### Minimum direct gap of Sc2Ge2Te5 (P-3m1) as a function of pressure

The pressure is sought at which the minimum direct gap of Sc2Ge2Te5 (P-3m1) comes to 0.54 eV, to within 0.02 eV. Runs use rev-vdW-DF2 with Quantum ESPRESSO. The answer is limited to the computed settings, which are 0, 2, 4 and 6 GPa.

First run: 0 GPa, giving 0.76 eV. A value above the target at the end of the range leaves only one direction open. The run with 2 GPa comes next and gives 0.63 eV. By linear estimate from the last two runs, the target lies near 3.4 GPa. The run at 4 GPa, the closest setting available, gives 0.53 eV. The result lies within the tolerance, and the search stops here.